Using the unnamed code at the PBEsol level, we looked for a crystal among 8 point defects in crystals that contain silicon whose maximum gap near the Fermi level is 4.089 eV, within 0.060 eV, one calculation at a time. From earlier calculations, the candidates have the following distances to the site's neighbours:

| candidate | crystal structure | defect | mean distance to neighbours (Å) |
|---|---|---|---|
| TiSiO4 | C2 | 12.5% N | 1.774 |
| SiGeO4 | C222_1 | Sb-doped, cell of 24 atoms | 1.983 |
| TiSi2Ge3N8 | Pm | C-doped, cell of 42 atoms | 1.902 |
| ZnAg2SiO4 | Pc | Cu-doped, cell of 32 atoms | 2.008 |
| SiO2 | P3_221 | 5.56% N | 1.707 |
| Ga4SiSnO10 | Amm2 | 5% N | 1.931 |
| ZnAg2SiS4 | Pc | O-doped, cell of 32 atoms | 2.295 |
| ZnCdSi2P4 | I-4 | Au-doped, cell of 40 atoms | 2.402 |

Earlier results for point defects in crystals that contain silicon suggest that the maximum gap near the Fermi level is mostly smaller where the distance to the site's neighbours is larger, and the search uses this as a guide.

For Cu-doped ZnAg2SiO4, the first candidate, the maximum gap near the Fermi level is 0.285 eV.

The value is too low, so the next candidate, SiO2 with 5.56% N, has a smaller distance to the site's neighbours (1.707 Å). It yields 4.100 eV.

This is the crystal sought, so the search ends here.